## Which of the films that contain molybdenum meets a target work function?

Using VASP at the PBEsol level, we calculate the work function of 10 films that contain molybdenum one at a time until a value of 4.543 eV, within 0.060 eV, is found.

Earlier calculations provide the mean nearest-neighbour distance for every candidate, as summarised in the following table.

| candidate | crystal structure | film | mean nearest-neighbour distance (Å) |
|---|---|---|---|
| TiNbMo2(010) | Imm2 | 8.8 Å | 2.618 |
| Ti3MoN2(010) | Imm2 | 4.1 Å | 2.002 |
| Co3Mo(0001) | P6_3/mmc | 6.0 Å | 2.441 |
| MoP2(010) | Cmc2_1 | 16.7 Å | 2.265 |
| Mo2C(001) | Pbcn | 7.8 Å | 2.059 |
| TiMoSi2(100) | Imm2 | 6.2 Å | 2.495 |
| NaMoSO(11-20) | R3m | 6.1 Å | 2.150 |
| W2MoN3(11-20) | P-6m2 | 4.3 Å | 2.077 |
| CoNi2Mo3(110) | – | 11 Å, Co at the surface | 2.512 |
| HfMoP2(010) | Imm2 | 8.6 Å | 2.455 |

Earlier results for films that contain molybdenum indicate that those with a larger mean nearest-neighbour distance mostly also have a larger work function, and this trend guides the choice of candidates. The initial calculation, for NaMoSO(11-20), returns a work function of 3.094 eV. With the value too low, a larger mean nearest-neighbour distance is sought, and CoNi2Mo3(110) (2.512 Å) is selected. It returns 4.479 eV. The result is below the target, so TiNbMo2(010), with a larger mean nearest-neighbour distance of 2.618 Å, is calculated next and gives 4.516 eV. The result agrees with 4.543 eV within the tolerance, so this crystal is the one sought.